GaIn2Se2S (Cm): determination of the biaxial strain in the (100) plane that yields a specified mean nearest-neighbour distance

This section determines the biaxial strain in the (100) plane required for GaIn2Se2S (Cm) to reach a mean nearest-neighbour distance of 2.5270 Å within 0.0007 Å. All runs were performed in VASP 6.6.1 at the PBE+D3(BJ) level. Calculations are available only at 0, +0.8, +1.6 and +2.4 %.

Starting at 0 % gave 2.5256 Å. Because stretching a crystal usually moves its atoms apart, a result that is too low indicates on which side the next setting lies. +1.6 % was therefore run, giving 2.5322 Å. The target lies between the results at 0 % and +1.6 %, so +0.8 %, between the two, was tried next. It gave 2.5292 Å. No setting meets the target. The target of 2.5270 Å lies between the results for the neighbouring settings 0 % and +0.8 %, but neither is within the tolerance. The closest result, 2.5256 Å, was obtained with 0 %. Linear interpolation between the two results reaches the target at about +0.31 %.

The runs are summarised below in chronological order.

| strain (%) | mean nearest-neighbour distance (Å) |
|---|---|
| 0 | 2.5256 |
| 1.6 | 2.5322 |
| 0.8 | 2.5292 |